# Finding the pressure that gives AlSb (R-3m) a chosen density

At what pressure does the density of AlSb (R-3m) reach 5.92 g/cm³, to within 0.02 g/cm³? We answer this with calculations using LDA+SOC in VASP. We can carry out runs at 0, 2, 4 and 6 GPa and at no other settings.

The first run, at 0 GPa, gives 5.59 g/cm³.

So far the value is too low. Physics gives a clear hint here: pressure raises the density. Following that hint, we move to 4 GPa and obtain 5.92 g/cm³. This result lies within the tolerance, which completes the search.